The goal is a density of 4.942 g/cm³, within 0.009 g/cm³, for Al2GaInN4 (P3m1), and the setting we vary is the biaxial strain in the (11-20) plane. All runs use SevenNet-0 in SevenNet 0.13.0. The settings open to us are -1, 0, +1 and +2 %, and no runs are possible in between.

The search begins at 0 %, where the value is 5.004 g/cm³. Our current value is too high. Physics points the way here: stretching a crystal usually lowers its density. Following that, we moved to +1 % and obtained 4.942 g/cm³. The result is within the tolerance, which completes the search after two runs.